We have 15 films with (100) faces and want one whose band gap is 3.28 eV, give or take 0.20 eV. We calculate the band gap for one candidate after another with PBEsol in Quantum ESPRESSO. Here is the mean nearest-neighbour distance for each candidate, taken from earlier calculations.

| candidate | crystal structure | film | mean nearest-neighbour distance (Å) |
|---|---|---|---|
| ScTaAl2(100) | Pmn2_1 | 5.7 Å | 2.7060 |
| MnCoAs(100) | P4/nmm | 3.6 Å | 2.3956 |
| Ga3Sb2As(100) | I-4m2 | 6.3 Å | 2.5540 |
| CdPb3Te4(100) | C2/m | 21.9 Å | 3.0445 |
| Sc2InN3(100) | C2/m | 4.8 Å | 2.1835 |
| HfTiN(100) | Pmn2_1 | 4.7 Å | 2.0107 |
| In5Sb3P2(100) | Imm2 | 6.6 Å | 2.6263 |
| CO2(100) | P4_12_12 | 6.0 Å | 1.2852 |
| NbCrO4(100) | I-4m2 | 7.7 Å | 1.8952 |
| Al4N3F3(100) | C2 | 16.2 Å | 1.8610 |
| ZrSiO4(100) | I-4m2 | 7.4 Å | 1.7982 |
| SiGeO4(100) | P2_1 | 4.3 Å | 1.6484 |
| TiCoNiSi2(100) | I-4m2 | 7.1 Å | 2.2647 |
| CoNiSi4(100) | C2/m | 12.3 Å | 2.2797 |
| HfTiO4(100) | C2/m | 15.1 Å | 1.9406 |

For films with (100) faces, earlier results tell us something useful: when the mean nearest-neighbour distance is larger, the band gap is mostly smaller. So we let the mean nearest-neighbour distance steer the search.

We begin with TiCoNiSi2(100) and get 0.00 eV. That is too low, so we pick a crystal with a smaller mean nearest-neighbour distance: CO2(100), at 1.2852 Å, which gives 4.74 eV. A straight line through the last two results aims at a mean nearest-neighbour distance near 1.5869 Å. So we run SiGeO4(100), whose mean nearest-neighbour distance of 1.6484 Å is the closest left, and get 4.27 eV. Too high. We move to a larger mean nearest-neighbour distance and take HfTiO4(100), whose mean nearest-neighbour distance is 1.9406 Å. It gives 2.25 eV. If we draw a straight line through the last two points, the target sits near a mean nearest-neighbour distance of 1.7916 Å. The closest remaining candidate is ZrSiO4(100), at 1.7982 Å, and it gives 3.19 eV. So this is the crystal we are looking for, and we stop after five runs.